Search for the biaxial strain in the (11-20) plane that gives GaAlN2 (P3m1) a target band gap

The question is at which biaxial strain in the (11-20) plane the band gap of GaAlN2 (P3m1) reaches 4.34 eV, within 0.03 eV. Calculations with GLLB-SC in GPAW 26.7.0 answer it. Each crystal structure was first relaxed with PBEsol. The present values were calculated afterwards. No runs can be made at settings other than -1, 0, +1 and +2 %.

The first run is made at -1 %. It gives 4.66 eV. Step one took the extreme setting. The value came out too high. This leaves settings on a single side. 0 % is chosen next. The result is 4.58 eV. The last step went the right way but not far enough. The next run is at +1 %, further on. It gives 4.33 eV. The target of 4.34 eV is met within the tolerance. The search stops here. By interpolation, the setting for exactly 4.34 eV is about +0.96 %.

Below, the runs are listed in the order in which they were carried out.

| strain (%) | band gap (eV) |
|---|---|
| -1 | 4.66 |
| 0 | 4.58 |
| 1 | 4.33 |